WO3 (P4/ncc): band gap against strain along [110] under uniaxial stress

WO3 (P4/ncc): which strain along [110] under uniaxial stress gives a band gap of 1.49 eV, to within 0.03 eV? Calculations with EV93 in VASP 6.6.1 should answer this. Structures were relaxed beforehand with r2SCAN. The available settings are -3, -1.5, 0, +1.5 and +3 %. No runs are possible between or beyond them.

Began at +3 % and got 0.81 eV.
A value below the target at the end of the range leaves only one direction open. The run with 0 % comes next and gives 1.42 eV.
Still short of the target after the last step, so further in the same direction, to -3 %. Result: 1.58 eV.
Drawing a straight line through the last two points puts the target near -1.3 %. The closest setting on offer is -1.5 %. Result: 1.51 eV.
This is close enough to 1.49 eV, so the search ends here, after four runs.